**Search over pressure for a set density in CuPt (R-3m)**

Calculations with r2SCAN, run in VASP 6.6.1, are used to find the pressure at which CuPt (R-3m) has a density of 16.08 g/cm³ to within 0.04 g/cm³. Runs can be performed only at 0, 1.5, 3 and 6 GPa.

At 0 GPa, the first result is 15.74 g/cm³.

Because pressure raises the density, a value that is too low points towards 3 GPa. That setting yields 15.95 g/cm³.

The straight line through the two most recent runs meets the target at about 4.9 GPa. At 6 GPa, the nearest setting, the result is 16.15 g/cm³.

Between 3 GPa and 6 GPa the result crosses 16.08 g/cm³, but no available setting gets close enough. The nearer of the two is 6 GPa (16.15 g/cm³). A straight-line estimate places the target at about 4.9 GPa.